Search over the pressure for a target band gap in HfSi2GeO8 (P3m1)

The target is a band gap of 4.414 eV ± 0.010 eV for HfSi2GeO8 (P3m1). The pressure is varied and each setting is evaluated with PBEsol in VASP 6.6.1. Input structures were relaxed with r2SCAN in a separate step. Calculations are available only at the following settings: 0, 1.5, 3 and 4.5 GPa.

The search starts at 0 GPa, giving 4.150 eV. With the first result, obtained at the end of the range, lying below the target, the remaining candidates all lie on one side. 1.5 GPa follows and yields 4.252 eV. A straight line through the last two runs reaches the target at about 3.9 GPa. The nearest available setting, 4.5 GPa, gives 4.416 eV. This agrees with the target within the tolerance. The search ends after three runs.